This search looks for the pressure that gives Zr2Ag (I4/mmm) a volume per atom of 20.40 Å³, to within 0.06 Å³. Each run is a PET-OMAD-S calculation in UPET. Calculations are available only at 0, 1.5, 3, 4.5 and 6 GPa.

At 4.5 GPa, the first result is 19.60 Å³. So far the value was too low. The search moved to 3 GPa because pressure lowers the volume per atom. This run gave 19.90 Å³. By a linear estimate, the target lies at about 0.5 GPa. The run is made at 0 GPa, the nearest possible setting. It yields 20.54 Å³. The target lies between the results at 0 GPa and 3 GPa. The next run is at 1.5 GPa, between the two. It gives 20.23 Å³. The results for 0 GPa and 1.5 GPa lie on either side of the target of 20.40 Å³. These two settings are neighbours, so no setting between them is available. Neither result is within the tolerance. The nearer one is 0 GPa, at 20.54 Å³. A straight line between them gives about 0.7 GPa.